Calculations with PET-MAD-S 1.6 in UPET 0.3.1 are performed on one candidate at a time to find which of 13 crystals of three elements has a Young's modulus of 135.88 GPa, within 10.00 GPa. For each candidate, the volume per atom obtained in earlier calculations is given in the table below.

```
candidate,structure,volume per atom (Å³)
ZnCdCl4,I-4,28.416
Ta2VSi6,C222,13.665
Cd3BiAs,Cmme,28.712
Sn4Se3S5,Cm,24.857
Ga2AsN,P-4m2,16.505
ZrCuN2,P3m1,11.795
Sr2BiH,P4/mmm,31.276
Ta3NbN5,Cm,11.239
Si10GeSn,Pm,21.409
Lu3InN4,C2/m,12.989
ZrIrSi2,Pmn2_1,15.379
CuAg3Br4,P-43m,28.229
Sc3HfN4,Pm-3m,11.323
```

For crystals of three elements, it is known from earlier results that the Young's modulus is mostly lower where the volume per atom is larger. This relation served as a guide in the search. A value of 329.39 GPa is found for the first candidate, Ta3NbN5. This result is too high, so a crystal with a larger volume per atom is taken next: Si10GeSn, with a volume per atom of 21.409 Å³. It gives 123.71 GPa. This result is too low, so a crystal with a smaller volume per atom is taken next: Ga2AsN, with a volume per atom of 16.505 Å³. It gives 142.28 GPa. This crystal is therefore the one that was sought, and the search was concluded after three runs.